We wish to know the pressure at which the minimum direct gap of GaAlAs2 (R3m) comes to 0.55 eV, give or take 0.01 eV. Calculations with LDA, carried out in GPAW, will settle the question. It should be borne in mind that the atomic positions and cell shapes come from a prior relaxation with PBE. The settings at which a run can be made are 0, 0.5, 1 and 1.5 GPa, and none besides.

The first run, at 0 GPa, gives 0.50 eV.

With the first run made at a limit of the range and its value too low, settings on only one side are left for consideration. 0.5 GPa is selected next. The result is 0.55 eV. That result is close enough to the target of 0.55 eV, and the search ends after two runs.